# Which of the crystals of space group Ima2 that contain fluorine has the desired lattice parameter b?

The task is to find, among 10 crystals of space group Ima2 that contain fluorine, one whose lattice parameter b equals 7.825 Å to within 0.040 Å. Candidates are calculated one after another with PBE+U, using VASP.

The candidates are listed below together with their mean atomic mass, which is known beforehand.

| candidate | mean atomic mass (u) |
|---|---|
| CaCrAg2F7 | 40.1 |
| Na2CaFeF7 | 25.0 |
| Na2ZnCoF7 | 27.6 |
| Li2Ni2F7 | 24.0 |
| Na2ScMnF7 | 25.4 |
| CaLi2CoF7 | 22.4 |
| Na2MnInF7 | 31.7 |
| Na2ZnFeF7 | 27.3 |
| Li2MgMnF7 | 20.6 |
| Li2CdFeF7 | 28.6 |

Previous results for crystals of space group Ima2 that contain fluorine reveal that the mean atomic mass and the lattice parameter b tend to rise together, those with a higher mean atomic mass mostly having a larger lattice parameter b. This helps to narrow the search. For CaLi2CoF7, the first crystal examined, the result is 6.635 Å. Too low, then. Moving to a higher mean atomic mass leads to CaCrAg2F7 (40.1 u), for which the calculation returns 7.856 Å. That matches the target of 7.825 Å, so this crystal is the one being looked for.